Finding a set transverse speed of sound among crystals that contain tantalum

Question: which of 12 crystals that contain tantalum has a transverse speed of sound of 2.4 km/s, within 0.1 km/s? The transverse speed of sound is calculated with PET-OMAD-S in UPET, one candidate at a time. Candidates and their known mean atomic mass:

```
candidate         mean atomic mass (u)
TaWN (P3m1)                     126.27
TaAgO3 (R-3c)                    67.36
TaW7 (Im-3m)                    183.48
TaNb2WC2 (P3m1)                  95.77
TaNb5C6 (P-6m2)                  59.80
Ti2TaRu3 (Cmmm)                  96.65
Ta6CN2 (P312)                   125.08
TaNbN2 (Pmm2)                    75.47
ZrTa3C4 (C2/m)                   85.26
HfTa2MoC4 (Pmm2)                 85.55
TaNbN2 (Imm2)                    75.47
TiTaN2 (P-6)                     64.21
```

For crystals that contain tantalum, earlier results indicate that the transverse speed of sound is mostly lower where the mean atomic mass is higher. The search uses this to decide which candidate to try. First candidate: Ti2TaRu3, with 2.9 km/s. Too high, so the search moves to a higher mean atomic mass. Ta6CN2 has 125.08 u and gives 2.9 km/s. Too high. Next is a crystal with a higher mean atomic mass, TaWN at 126.27 u. Result: 2.3 km/s. This is the crystal searched for. The search ends.